This search determined the isotropic strain at which the pressure of Ag (fcc) equalled 9.9 GPa within 0.5 GPa, using r2SCAN in the unnamed plane-wave code. At no setting other than -3, -2.5, -2, -1.5, -1 and -0.5 % was a run possible.

A first calculation at -1 % yielded 3.4 GPa.

The value so far was too low. Since compressing the lattice raises the pressure, the next run used -2 %, which gave 7.4 GPa.

A linear estimate from the last two runs gave about -2.62 %, and the calculation was therefore made at -2.5 %, the nearest setting, yielding 9.7 GPa.

This lay within the tolerance, and no further settings were tried.